**Step by step: screening sheets that contain tellurium for their energy above the bulk**

Which of 11 sheets that contain tellurium has an energy above the bulk of 0.78 J/m², within 0.01 J/m²? We calculate the energy above the bulk with r2SCAN+D3(BJ) in VASP 6.6.1, one candidate at a time. Here is the layer spacing for each candidate, as found in earlier calculations.

```
candidate         form  layer spacing (Å)
VTe2          4 layers             6.6988
Bi2Sb4Te3Se6  2 layers             9.9300
W3MoTeS7      2 layers             6.4443
PdPtTeS       4 layers             6.3262
In6TeSe2S3    2 layers             8.4754
In6Te2Se3S    2 layers             8.7451
HfTaTe2S2     3 layers             6.5247
Ti2PTe2       2 layers             9.6523
ScSiTe3       2 layers             7.1845
ScSb3Te2Se4   2 layers             9.9163
WTeS          2 layers             6.7133
```

Earlier results for sheets that contain tellurium show that those with a larger layer spacing mostly have a lower energy above the bulk. We can use this to guide our choice.

The first candidate is In6TeSe2S3, and its energy above the bulk comes out as 0.26 J/m².

To bring the value up toward the target, we try PdPtTeS, with a smaller layer spacing of 6.3262 Å. The result is 0.78 J/m².

This is within the tolerance of the target, so this crystal is the one we were looking for.